**Finding a suitable effective hole mass among crystals that contain cadmium**

This page records a search among 12 crystals that contain cadmium for an effective hole mass of 3.871 mₑ (tolerance 0.090 mₑ). Each candidate was calculated individually with r2SCAN as implemented in VASP. The crystal structures used here had previously been relaxed with PBE. The table below gives, for each candidate, the band gap obtained in earlier calculations.

```json
[
  {"candidate": "Cd6TeSe2S3", "structure": "P31m", "band gap (eV)": 0.95},
  {"candidate": "CdPbTe2", "structure": "R3m", "band gap (eV)": 1.08},
  {"candidate": "Zn2CdHgSe4", "structure": "P-42m", "band gap (eV)": 0.69},
  {"candidate": "Zn3CdS4", "structure": "Amm2", "band gap (eV)": 2.09},
  {"candidate": "Zn4CdS5", "structure": "I-4m2", "band gap (eV)": 2.20},
  {"candidate": "Zn3CdTe4", "structure": "Amm2", "band gap (eV)": 1.34},
  {"candidate": "LiCdPO4", "structure": "I-4", "band gap (eV)": 3.66},
  {"candidate": "ScInCdO4", "structure": "Imma", "band gap (eV)": 2.33},
  {"candidate": "Mg2Cd6Se5S3", "structure": "Cm", "band gap (eV)": 1.40},
  {"candidate": "Mg2Cd3SeS4", "structure": "R3m", "band gap (eV)": 1.45},
  {"candidate": "Cd2Hg2SeS3", "structure": "Amm2", "band gap (eV)": 0.31},
  {"candidate": "Zn3CdSe4", "structure": "Amm2", "band gap (eV)": 1.36}
]
```

For crystals that contain cadmium, earlier results indicate that the effective hole mass is mostly larger where the band gap is larger. The choice of candidates follows this tendency.

The first candidate is Zn4CdS5, whose effective hole mass comes out as 0.402 mₑ.

As the result falls short of the target, the search moves to a larger band gap. The next candidate, LiCdPO4 (3.66 eV), yields 3.921 mₑ.

Since the value is within the tolerance, this crystal is identified as the one sought, and no further candidates need to be examined.